Using PET-OMAD-S in UPET 0.3.1, I searched for the biaxial strain in the (0001) plane at which the calculated mean nearest-neighbour distance of ScAlGaInO6 (R3) equals 1.98 Å to within 0.01 Å. Calculations can be carried out only at the following settings: -3, -1.5, 0, +1.5 and +3 %.

I began at 0 % and obtained 1.95 Å.

The value obtained so far was too low. Since stretching a crystal usually moves its atoms apart, I chose +3 % as the next setting, which gave 1.98 Å. This is close enough to 1.98 Å to fall within the tolerance, so no further runs were needed.